The task is to find a crystal with a Young's modulus of 134 GPa, within 10 GPa, among 12 crystals of two elements. Each candidate is calculated separately with PET-OMat-S in UPET. For each candidate, the mean nearest-neighbour distance is already known from previous calculations. The table below shows these values.

```
candidate,mean nearest-neighbour distance (Å)
NbP (I4_1md),2.55
TiC (rock salt),2.17
MoSi2 (I4/mmm),2.60
In2Ir (antifluorite),2.78
Mn3Fe13 (P4/mmm),2.44
ZrS (NiAs type),2.65
TaNb2 (Fmmm),2.86
LaPb3 (Cu3Au type),3.52
MnAl3 (Cu3Au type),2.74
CaMg2 (P6_3/mmc),3.25
NiRu (P4/mmm),2.59
CoRh (NiAs type),2.59
```

Among crystals of two elements, a larger mean nearest-neighbour distance has in earlier results mostly gone together with a lower Young's modulus. The search draws on this tendency.

For ZrS, the first candidate, the calculation yields 251 GPa.

The result exceeds the target. We therefore turn to TaNb2, whose mean nearest-neighbour distance of 2.86 Å is larger. Its value is 40 GPa.

Through the two latest results we draw a straight line, which meets the target near a mean nearest-neighbour distance of 2.77 Å. We take In2Ir, with 2.78 Å, and obtain 53 GPa.

This is too low, so a crystal with a smaller mean nearest-neighbour distance comes next. It is MnAl3, with a mean nearest-neighbour distance of 2.74 Å, and it gives 152 GPa.

After four runs, the search has not found the wanted crystal. The results and the guiding rule place its mean nearest-neighbour distance between 2.74 Å and 2.78 Å, with 134 GPa as the aim. No untried candidate falls in this interval. The nearest value came from MnAl3, with 152 GPa.